The aim is to find the pressure at which the lattice parameter a of Al2GaIn4P7 (R3m) reaches 4.023 Å, within 0.002 Å. This is determined by calculations with PBEsol in VASP. Runs can be carried out at 0, 0.5, 1 and 2 GPa and at no other settings.

Starting at 0 GPa gave 4.028 Å. As the result is too high and pressure usually shortens the lattice parameters, the search was moved accordingly. With 0.5 GPa, 4.019 Å was obtained. No setting meets the target. The target of 4.023 Å lies between the results for the neighbouring settings 0 GPa and 0.5 GPa, but neither is within the tolerance. The closest result, 4.019 Å, was obtained with 0.5 GPa. Linear interpolation between the two results reaches the target at about 0.28 GPa.